A hunt through crystals of space group F-43m for a target band gap

The search is for one of 17 crystals of space group F-43m with a band gap of 6.34 eV, give or take 0.30 eV. Each candidate is calculated in turn with HSE06 in VASP. The atomic positions and cell shapes come from an earlier relaxation with PBEsol. What we already know is the mean atomic mass of each crystal:

| candidate | mean atomic mass (u) |
|---|---|
| SiGeO4 | 27.5 |
| LiLu4InS8 | 77.0 |
| SrMgHfTiO6 | 43.4 |
| SiCO4 | 17.3 |
| ZrSi5N8 | 24.6 |
| ZnCr4CuSe8 | 69.2 |
| SrLaTiAlO6 | 39.7 |
| CaSO4 | 22.7 |
| MgGa4CdO8 | 38.8 |
| SrCaOsH6 | 36.0 |
| CsKInAgBr6 | 87.4 |
| BaSrHfSnO6 | 61.8 |
| Al2SbAs | 62.7 |
| TiSiO4 | 23.3 |
| InAu4Sb | 170.7 |
| NaCaHfNbO6 | 43.0 |
| MgSc4CdS8 | 40.9 |

Past results for crystals of space group F-43m point the way, since a higher mean atomic mass in these crystals has mostly come with a smaller band gap. The search begins with CsKInAgBr6, giving 1.16 eV. Since the value falls short, we look for a lower mean atomic mass and choose SiCO4, with 17.3 u. Its result is 7.56 eV. A linear estimate from the last two results points to a mean atomic mass near 30.7 u. Of those still untested, SiGeO4 is closest at 27.5 u, and it comes out at 6.24 eV. That settles it: this crystal is the one we were after.